Here is our question. At which biaxial strain in the (0001) plane does the maximum zone-centre phonon frequency without LO shift of SiC (R3m) reach 927.14 cm⁻¹, within 3.00 cm⁻¹? We answer it with PBEsol calculations in VASP. Only the following settings can be chosen for a run: -1.2, 0, +1.2 and +2.4 %.

Our starting point is 0 %. There the calculation gives 921.16 cm⁻¹. This value is too low. One run does not tell us which way to go. So we make a second run at +1.2 %, which gives 909.52 cm⁻¹. The result moved in the wrong direction. The next run is on the other side, at −1.2 %. It gives 934.21 cm⁻¹. The settings −1.2 % and 0 % are neighbours. The target of 927.14 cm⁻¹ lies between their results. Neither result is within the tolerance, though. The closer one is 0 %, with 921.16 cm⁻¹. A straight line between the two results reaches the target at about −0.5 %.